We want to find the pressure at which LaOs4Sb12 (Im-3) has a volume per atom of 24.2 Å³, with a tolerance of 0.1 Å³. To do this, we run PBE calculations in the unnamed plane-wave code at several settings. The calculations can only be run at the following settings: 0, 2, 4, 6 and 8 GPa.

The first run, at 0 GPa, gives 24.6 Å³. The result so far is too high. Since pressure lowers the volume per atom, the next setting should lie on the side that corrects this, so we ran 4 GPa, which gave 23.7 Å³.

A straight line through the last two runs reaches the target at about 1.8 GPa. The nearest available setting is 2 GPa, which gives 24.2 Å³. This meets the target within the tolerance, and the search stops here. All together, three runs were made.